### Biaxial strain in the (0001) plane needed for a given mean nearest-neighbour distance in Si3N4 (P6_3/m)

Target: a mean nearest-neighbour distance of 1.7330 Å ± 0.0010 Å for Si3N4 (P6_3/m). Setting varied: biaxial strain in the (0001) plane. Method: MACE-MPA-0, run in MACE 0.3.16. Only the settings -2.4, -1.6, -0.8 and 0 % are available for runs.

First run: 0 %, giving 1.7422 Å. The result so far is too high. As stretching a crystal usually moves its atoms apart, the search moves to −0.8 %, which yields 1.7329 Å.

The target is met at −0.8 % (1.7329 Å) after two runs. Interpolating between the runs gives about −0.791 % for exactly 1.7330 Å.